The question here is at which pressure the volume per atom of Ba2TiSnO6 (Pmm2) comes within 0.05 Å³ of 13.04 Å³. I answered it with PBE calculations in VASP. Calculations are possible at 0, 3, 6, 9 and 12 GPa only, and at no other setting.

The first run, at 0 GPa, gives 14.08 Å³. So far the value is too high. Since pressure lowers the volume per atom, I moved to 3 GPa, which gives 13.76 Å³. Taking the last two runs and joining them by a straight line gives about 9.8 GPa for the target. Running 9 GPa, the closest available, gives 13.24 Å³. Drawing a straight line through the last two points puts the target at about 11.3 GPa. At 12 GPa, the closest available setting, the result is 13.02 Å³. That result lies close enough to the target of 13.04 Å³, and the search stops after four runs.